# Selection of a crystal from crystals of four elements for a set transverse speed of sound

The question addressed was which of 8 crystals of four elements would have a transverse speed of sound of 2.7 km/s with a tolerance of 0.1 km/s. Calculations with MACE-MPA-0 in MACE were performed on one candidate at a time. The mean atomic mass of each candidate was already known and is listed in the following table.

\begin{tabular}{lrr}
\hline
candidate & structure & mean atomic mass (u) \\
\hline
Zn3Ag3GeSn & Pm & 88.9 \\
In5AsP3N & R3m & 75.6 \\
KLaHfO4 & P4/nmm & 60.1 \\
HfSiGe2O8 & Cmmm & 40.0 \\
ZrHf2VO8 & Pmm2 & 52.3 \\
AlAgPt2W12 & P2/m & 170.7 \\
Sr2LaIrO6 & R-3 & 60.2 \\
HfNbGe2O8 & C222 & 45.4 \\
\hline
\end{tabular}

Among crystals of four elements, a higher mean atomic mass had been found mostly to go with a lower transverse speed of sound in earlier results. The search made use of this trend.

Starting with Sr2LaIrO6, the calculation gave 2.2 km/s. The value lay below the target, so the search moved to a lower mean atomic mass. For HfSiGe2O8, with 40.0 u, the calculation gave 4.5 km/s. A straight line through the last two results put the target at a mean atomic mass of about 55.8 u. Of the candidates left, ZrHf2VO8 came nearest, at 52.3 u, and it gave 2.3 km/s. By a linear estimate from the two latest results, the target corresponds to a mean atomic mass of about 50.1 u. The closest remaining candidate, HfNbGe2O8 at 45.4 u, yielded 2.7 km/s. This result identified the crystal that had been sought, after four runs.